The aim here is to find the biaxial strain in the (100) plane at which the mean nearest-neighbour distance of TaFePb2O6 (P4/mmm) reaches 2.1203 Å, to within 0.0010 Å. This was done with calculations using PBE in VASP. Because the available runs cover just -2, -1, 0, +1 and +2 %, the question can only be answered to the resolution of these settings.

The search began with a run at 0 %, giving 2.1322 Å. It is known that stretching a crystal usually moves its atoms apart. As the result up to this point was too high, this pointed towards −1 %, which gave 2.1201 Å. This lies close enough to the target of 2.1203 Å, and the search was therefore stopped after two runs.